### Screening crystals that contain tellurium by Debye temperature

Among 13 crystals that contain tellurium, we want one whose Debye temperature is 293.41 K, within 6.00 K. The Debye temperature is calculated for each candidate in turn, with PBEsol in VASP.

The table gives the mean atomic mass of each candidate, which is known in advance.

| candidate | structure | mean atomic mass (u) |
|---|---|---|
| Zn5TeSeS3 | R3m | 62.97 |
| Hg2TeS | P-4m2 | 140.21 |
| GeTe | R3m | 100.11 |
| Ca4Te3S | Pm-3m | 71.90 |
| La4TeS3 | Pm-3m | 97.43 |
| Sn4TeSe2S | Pmmm | 99.06 |
| Zn3Te2Se | P3m1 | 88.39 |
| Ca2TeS | P4/mmm | 59.95 |
| CdHgTeSe | P3m1 | 129.89 |
| Na2Te | antifluorite | 57.86 |
| Cd3HgTeSe3 | P3m1 | 112.79 |
| Mg3CdTe2Se2 | Pmmm | 74.81 |
| Ga4Te2SeS3 | Cm | 70.92 |

Earlier results for crystals that contain tellurium show that a higher mean atomic mass mostly goes with a lower Debye temperature. We use that to guide the choice.

1. Our first run is on CdHgTeSe, which gives 148.87 K.
2. Too low. Next is Zn5TeSeS3, whose mean atomic mass is lower at 62.97 u, and it gives 297.17 K.

This crystal fits the requirement, which wraps up the search after two runs.